We want the volume per atom of Si2GeN4 (P2_1/m) to come to 10.71 Å³, within 0.03 Å³, and ask which biaxial strain in the (001) plane achieves this. The answer comes from PBEsol calculations in GPAW 26.7.0. The choice is restricted to -3.6, -2.4, -1.2 and 0 %, since these are the only settings at which a run can be made.

At 0 %, the starting point, the result is 11.20 Å³. So far the value is too high. Physics gives a clear hint here: stretching a crystal usually gives it more volume. Following that hint, we move to -2.4 % and obtain 10.86 Å³. Drawing a straight line through the last two results, we expect the target at roughly -3.5 %. We run at -3.6 %, the closest available setting, and obtain 10.69 Å³. This result lies within the tolerance, which completes the search.

The table below lists all runs described above, in the order in which they were carried out.

```
strain (%)	volume per atom (Å³)
0	11.20
-2.4	10.86
-3.6	10.69
```